## Finding a crystal with a given bulk modulus among crystals that contain cadmium

Among 12 crystals that contain cadmium, we look for a bulk modulus of 49 GPa within 1 GPa. Candidates are run one after another with Stillinger-Weber in LAMMPS 22 Jul 2025. For each candidate, the volume per atom from earlier calculations is as follows.

\begin{tabular}{lrr}
\hline
candidate & structure & volume per atom (Å³) \\
\hline
Zn7CdTeSe3S4 & Pm & 22.732 \\
Cd2Hg3Te4Se & Imm2 & 32.631 \\
Cd6Te3Se2S & Pm & 30.164 \\
ZnCdHg2Te4 & I-42m & 32.366 \\
Cd4TeSeS2 & Cm & 27.661 \\
ZnCdTe2 & P3m1 & 31.018 \\
Cd2HgTe2Se & I-4m2 & 31.700 \\
CdHg2Se3 & Cmc2\_1 & 27.997 \\
Zn3Cd3Te4SeS & P1 & 28.439 \\
Zn3Cd2HgSe6 & P3m1 & 25.148 \\
CdHgSeS & Ima2 & 26.407 \\
Zn2Cd2HgS5 & Cm & 22.766 \\
\hline
\end{tabular}

Among crystals that contain cadmium, a larger volume per atom has mostly gone with a lower bulk modulus in earlier results, and the search uses this as a guide. First up is Cd4TeSeS2: 54 GPa. With the result too high, we turn to Zn3Cd3Te4SeS, which has a larger volume per atom (28.439 Å³). Result: 58 GPa. Contrary to the rule of thumb, Zn3Cd3Te4SeS moved further from the target. Volume per atom alone does not decide the outcome, and we carry on. With the result too high, we turn to ZnCdTe2, which has a larger volume per atom (31.018 Å³). Result: 48 GPa. The search is therefore over: this crystal meets 49 GPa.